To find which of 11 crystals of space group P2/m has a minimum direct gap of 1.87 eV within 0.10 eV, I calculated the candidates one by one using Quantum ESPRESSO 7.5 at the PBE level. Earlier calculations give the mean nearest-neighbour distance for every candidate, as shown below.

```
candidate     mean nearest-neighbour distance (Å)
Hf3SiO8                                    1.9651
KLaZrTiO6                                  2.1349
SrLi8MgB4O12                               1.6310
YSc2AlN4                                   2.2275
Sc2GaInN4                                  2.2320
Ti3SiO8                                    1.8783
Zr3SiO8                                    1.9684
YSc2InN4                                   2.2957
SrLi8CdB4O12                               1.6482
ScAlCu2O4                                  1.8952
Sc2AlInN4                                  2.1951
```

Earlier results for crystals of space group P2/m show that those with a larger mean nearest-neighbour distance mostly have a smaller minimum direct gap, and I used this to guide the choice.

I began with KLaZrTiO6, which gave 2.47 eV. The value was too high. Sc2GaInN4 has a larger mean nearest-neighbour distance (2.2320 Å) and gave 1.87 eV. With this result inside the tolerance, this crystal is the one sought, found after two runs.